## Status of the search among crystals that contain boron for a wanted formation energy

I have 13 crystals that contain boron to choose from, and I want one with a formation energy of −0.633 eV/atom within 0.040 eV/atom. I compute the formation energy for one candidate at a time, with PBE in the unnamed plane-wave code. For every candidate I already have the mean atomic mass, given in this table.

\begin{tabular}{lrr}
\hline
candidate & structure & mean atomic mass (u) \\
\hline
Al3B3PN5 & Amm2 & 17.87 \\
TiFeB2 & Pmn2\_1 & 31.33 \\
ScBN2 & P3m1 & 20.95 \\
Ni2B & I4/mcm & 42.73 \\
B4SbAs2P & Pmm2 & 43.23 \\
Re3B & Cmcm & 142.36 \\
TaMnB4 & Pmmm & 46.52 \\
InBSb2 & P-4m2 & 92.29 \\
Sc3BN4 & Cmc2\_1 & 25.21 \\
CoNi2B3 & Amm2 & 34.79 \\
Fe2WB3 & Amm2 & 54.66 \\
ScAl2GaB2N6 & Cm & 22.86 \\
ReB2 & P6\_3/mmc & 69.28 \\
\hline
\end{tabular}

Among crystals that contain boron, earlier results show that a higher mean atomic mass mostly goes with a higher formation energy. I let this guide which candidate to try.

I started with Sc3BN4. Its formation energy comes out as −1.316 eV/atom.

Since the result is too low, I moved to InBSb2, whose mean atomic mass is higher at 92.29 u. The result is 0.386 eV/atom.

From a linear estimate over the last two runs, the mean atomic mass should be about 52.13 u. The closest remaining candidate is Fe2WB3 at 54.66 u, which gives −0.314 eV/atom.

Drawing a straight line through the two latest results suggests a mean atomic mass of roughly 37.51 u. The closest remaining crystal is CoNi2B3, at 34.79 u, which yields −0.289 eV/atom.

The rule of thumb failed for CoNi2B3, whose result moved away from the target. The mean atomic mass alone does not settle it, so the search continues. Since the result is too high, I moved to TiFeB2, whose mean atomic mass is lower at 31.33 u. The result is −0.624 eV/atom.

This is the crystal I was looking for, so the search ends after five runs.